### Strain along [100] under uniaxial stress as a control parameter for the volume per atom of HgI (I4/mmm)

Calculations at the MACE-MPA-0+D3(BJ) level with MACE were used to find the strain along [100] under uniaxial stress for which the volume per atom of HgI (I4/mmm) equals 36.20 Å³ to within 0.01 Å³. The available settings are restricted to -0.75, 0, +0.75 and +1.5 %.

The first calculation, performed at 0 %, yielded 36.26 Å³. The value obtained so far was too high. Since stretching a crystal usually gives it more volume, the search moved to -0.75 %, which gave 36.20 Å³. The target is thus reached at -0.75 %, with 36.20 Å³, after two runs in total.